# Search for a target minimum direct gap among crystals that contain nitrogen

The search seeks, among 15 crystals that contain nitrogen, one with a minimum direct gap of 4.847 eV to within 0.100 eV, calculating each candidate in turn with GLLB-SC in GPAW. Structural relaxation preceded the calculations and was done with PBEsol.

Each candidate's mean atomic mass, known in advance, is given below.

| candidate | structure | mean atomic mass (u) |
|---|---|---|
| Zr2N2O | I4/mmm | 45.3 |
| NaLi2AgH8N4 | C2 | 13.1 |
| HfSi4GeN8 | F-43m | 34.0 |
| Mg2NCl | R-3m | 24.5 |
| Si3N4 | P6_3/m | 20.0 |
| YSc2InN4 | I-4m2 | 43.7 |
| YAl7N8 | Cmmm | 24.4 |
| Sc2InN3 | Immm | 41.1 |
| Si4GeSnN8 | Pm | 29.7 |
| NaNO3 | R-3c | 17.0 |
| Ge2SiN4 | Cc | 32.8 |
| Si2PbN4 | Imma | 45.6 |
| Al2BN3 | P-3m1 | 17.8 |
| Ge2SiN4 | P2_1/m | 32.8 |
| NaTaN2 | R-3m | 58.0 |

Among crystals that contain nitrogen, a higher mean atomic mass has mostly gone with a smaller minimum direct gap in earlier results. The choice of candidates follows this rule.

Ge2SiN4 (P2_1/m) is taken first and gives 4.726 eV. Since the value is too low, Si4GeSnN8 follows, with its lower mean atomic mass of 29.7 u. The result is 4.713 eV. The value for Si4GeSnN8 runs against the expected trend, and mean atomic mass alone does not determine the outcome. To raise the result, Mg2NCl, with a lower mean atomic mass of 24.5 u, is calculated next: 4.867 eV. It is thus the crystal sought, found after three runs.